Goal: a density of states near the Fermi level of 0.84 states/eV per atom for SrTiSi2 (Pmc2_1), within 0.01 states/eV per atom, by choice of pressure. The runs are done with PBEsol in VASP 6.6.1. Only the settings 0, 2, 4 and 8 GPa are available for runs.

At 0 GPa, the first calculation yields 0.86 states/eV per atom. The first result, taken at an end of the range, was too high. This leaves only one direction open. Running with 4 GPa gives 0.82 states/eV per atom. The linear estimate from the last two runs is about 2.0 GPa. We use the closest setting, 2 GPa, and get 0.84 states/eV per atom. The deviation from the target of 0.84 states/eV per atom is within the tolerance, so no further runs are needed.